The question in this part is which of 10 crystals that contain zinc has a Debye temperature of 447 K, within 9 K, where the Debye temperature is calculated for one candidate at a time with SevenNet-l3i5 in SevenNet 0.13.0. For each of the candidates, the volume per atom had already been calculated previously, and the values are listed below.

```
candidate,structure,volume per atom (Å³)
Na6ZnAlSn,Cm,28.36
MgZn4HgO6,Cm,13.29
MgZnCd3Te5,Cm,34.59
Mg4ZnCdO6,Cm,12.98
Zn2SeS,P-4m2,21.91
ZnNiAgPd,Cm,14.67
Zn3HgTe3S,Pmm2,28.75
MgZnHg3Te5,Cm,34.92
RbKZn2F6,P4/mmm,14.36
Ba3Mg2ZnB3O9F3,R3,14.10
```

Previous results for crystals that contain zinc reveal a tendency for a larger volume per atom to accompany a lower Debye temperature, and the candidates were chosen with this in mind. The search begins with ZnNiAgPd, for which the calculation gives 269 K. As this is too low, a crystal with a smaller volume per atom was needed, so Mg4ZnCdO6 (volume per atom of 12.98 Å³) came next and gave 450 K. That is within the tolerance, which identifies this crystal as the one being searched for.